The search covers 13 crystals that contain aluminium and looks for a minimum direct gap of 2.444 eV ± 0.300 eV. Each candidate gets its own PBE0@PBE calculation in GPAW. A prior relaxation with r2SCAN supplies the structures used here. The mean atomic mass of every candidate is already known:

```
candidate           structure  mean atomic mass (u)
AlIn2N3                 I-4m2                 49.77
AlSb              zinc blende                 74.37
LaAlO3       cubic perovskite                 42.78
AlNO4                  P3_121                 17.50
GaAlP2                     Cm                 39.66
AlGa2SbAs2               Imm2                 73.01
AlGa2P3                    Cm                 43.23
Rb2NaAlF6               Fm-3m                 33.49
BaAl2SnO6               I-42m                 40.60
LuAlO3                   Imma                 49.99
K2NaAlF6                Fm-3m                 24.22
AlGa3In2As6                Cm                 76.28
KAlSiO4                  P31c                 22.59
```

In crystals that contain aluminium, a higher mean atomic mass usually comes with a smaller minimum direct gap, according to earlier results. The search relies on this.

For AlGa3In2As6, the first candidate, the calculation gives 1.528 eV.

Since the value is too low, we choose AlGa2SbAs2, whose mean atomic mass is lower at 73.01 u. Its result is 1.728 eV.

That is too low, so the next candidate has a lower mean atomic mass: LuAlO3, at 49.99 u. It gives 7.108 eV.

The search ends without a match. The results so far and the search rule place the wanted crystal at a mean atomic mass between 49.99 u and 73.01 u, but no untried candidate falls in that range. The closest result is that of AlGa2SbAs2, at 1.728 eV.